Screening crystals that contain germanium for a target volume per atom

Among 11 crystals that contain germanium, we look for a volume per atom of 14.6 Å³, within 0.6 Å³, and run PBE+D3(BJ) in CP2K 2026.2 on one candidate at a time.

The following table lists the mean atomic mass, known beforehand for every candidate.

| candidate | mean atomic mass (u) |
|---|---|
| Si5GeSnC5 (Pm) | 32.7 |
| GeSnS4 (I4_1/a) | 53.3 |
| CdAg2GeSe4 (Aem2) | 89.6 |
| GeSnSe2S2 (C2) | 68.9 |
| GeO2 (P6_422) | 34.9 |
| GeSn (wurtzite) | 95.7 |
| GeS2 (P4_2/nmc) | 45.6 |
| Zn2GeSnN4 (Pc) | 47.3 |
| Ge2N2O (Cmc2_1) | 37.9 |
| MgCdGe2As4 (I-4) | 72.7 |
| Si3Ge2SnN8 (Pm) | 32.9 |

The choice follows a trend in earlier results for crystals that contain germanium: a higher mean atomic mass usually comes with a larger volume per atom.

Our first calculation, on GeSnS4, returns 23.6 Å³. Since the value lies above the target, we choose a lower mean atomic mass and calculate Si3Ge2SnN8 (32.9 u), which gives 12.0 Å³. A linear estimate from the last two results suggests a mean atomic mass of about 37.5 u. Among those left, Ge2N2O is nearest, at 37.9 u. Its result is 13.9 Å³. The value falls short, so we move to GeS2, with a higher mean atomic mass of 45.6 u. It returns 21.8 Å³. The search rule, applied to the results so far, puts the mean atomic mass of the wanted crystal between 37.9 u and 45.6 u. No remaining candidate has a mean atomic mass in that window, so the screening stops here. The nearest value comes from Ge2N2O, with 13.9 Å³.